## Searching crystals that contain carbon for a chosen band gap

The task is to find which of 13 crystals that contain carbon has a band gap of 3.31 eV, within 0.10 eV. We shall calculate the band gap with PBE+D3 in Quantum ESPRESSO 7.5, taking one candidate after another. These calculations start from crystal structures that had been relaxed with another method, namely PBE. For every candidate we already know the mean atomic mass, as shown in the following table.

```
candidate          mean atomic mass (u)
Si2CO6 (C2)                        18.2
Sn3CO8 (P3m1)                      41.3
SiC (zinc blende)                  20.0
RbAuC2N2 (R-3)                     55.7
SiC (wurtzite)                     20.0
Si5SnC6 (P3m1)                     27.6
RbAgC2N2 (R-3)                     40.9
Ag2CO3 (C2/m)                      46.0
GeSn2C (P-4m2)                     80.5
SiC (P3m1)                         20.0
Si3GeSnC3 (P3m1)                   39.0
GePb2C (P-4m2)                    124.8
SnCO4 (I-4)                        32.5
```

We can use earlier results for crystals that contain carbon here: those with a higher mean atomic mass mostly have a smaller band gap, so this guides the choice. We start with Si2CO6, whose band gap comes out as 6.14 eV. Too high. Following the rule of thumb, we move to a higher mean atomic mass and try RbAuC2N2 (55.7 u), which gives 3.36 eV. The answer is RbAuC2N2, with 3.36 eV. It took two runs to get there.